Finding the biaxial strain in the (010) plane that gives CdHg3O4 (Pm) a chosen minimum direct gap

Task: find the biaxial strain in the (010) plane that brings the minimum direct gap of CdHg3O4 (Pm) to 0.79 eV. The result may deviate by 0.01 eV. We compute with LDA in CP2K. Only the following settings can be computed: -2, -1, 0, +1 and +2 %.

The search begins at 0 %. This gives 0.90 eV. The result exceeds the target. We need a second point to see the trend. At +1 %, the value is 0.84 eV.

A linear estimate puts the target at about +1.8 %. The closest setting we can use is +2 %. This yields 0.79 eV. That lies within the tolerance. The search took three runs.